## BaZrN2 (P4/nmm) and its band gap: a scan of strain along [001] under uniaxial stress

This entry records a search for the strain along [001] under uniaxial stress that brings the band gap of BaZrN2 (P4/nmm) to 0.934 eV, with a tolerance of 0.007 eV. Each run uses PBEsol in GPAW. The settings open to calculation are limited to -1.5, 0, +1.5 and +3 %.

The search begins at +3 %, which gives 0.986 eV. With the first result too high at an end of the range, only one side of the settings was left to try. Setting 0 % came next and yielded 0.916 eV. Since the target falls between the values at 0 % and +3 %, +1.5 % is tried next. It gives 0.950 eV. No available setting reaches 0.934 eV within the tolerance. The adjacent settings 0 % and +1.5 % give results on either side of it. Setting +1.5 % is the closer, with 0.950 eV, and a linear estimate between the two gives about +0.8 %.

For reference, the runs are summarised here in the sequence in which they were made.

| strain (%) | band gap (eV) |
|---|---|
| 3 | 0.986 |
| 0 | 0.916 |
| 1.5 | 0.950 |